Goal: a volume per atom of 26.374 Å³ for CdHgSeS (P3m1), within 0.020 Å³, by tuning the strain along [0001] under uniaxial stress. Calculations: Stillinger-Weber in LAMMPS 22 Jul 2025. The settings open to me are -1.6, -0.8, 0, +0.8 and +1.6 %, and nothing else.

At +0.8 % the result is 26.467 Å³. The current value is too high, and stretching a crystal usually gives it more volume. That points me to 0 %, which came out at 26.365 Å³.

Close enough to 26.374 Å³. Search done. Interpolated between the runs, the setting for exactly 26.374 Å³ is about +0.071 %.